The question is which of 15 crystals that contain tin has a minimum direct gap of 2.485 eV, within 0.090 eV. The minimum direct gap is calculated for one candidate at a time with r2SCAN in VASP. From earlier calculations, the following values of mean nearest-neighbour distance are available for the candidates:

```
candidate,structure,mean nearest-neighbour distance (Å)
SiSn,Pnnm,2.4684
SnPb5TeSe5,P3m1,3.0756
ZrSnSe4,I-4,2.5474
Sn4PbTe3S2,I4mm,2.8756
TaAlSn2O6,Fm-3m,2.0912
ZrTiPd2Sn2,P-4m2,2.7080
ZrSnO3,P4mm,2.0972
HfSi2SnO8,Cmmm,1.8375
YTaNi2Sn2,R3m,2.5485
Cd2SnO4,spinel,2.0751
Cs2SnBr4Cl2,I4/mmm,2.8344
CsSnP,P4/nmm,2.7314
SnBr2,rutile,2.9741
Sn2Pb3Se4S,R3m,3.0099
HfSn3O8,P-42m,2.0211
```

Among crystals that contain tin, a larger mean nearest-neighbour distance has mostly been found together with a smaller minimum direct gap in earlier results. The choice of the next candidate was guided by this.

First, ZrSnSe4 is tried, giving 1.419 eV.

The result is below the target. ZrSnO3, whose mean nearest-neighbour distance is smaller (2.0972 Å), is calculated next, and 2.407 eV is obtained.

The target of 2.485 eV is met by ZrSnO3, with 2.407 eV. Two runs were needed.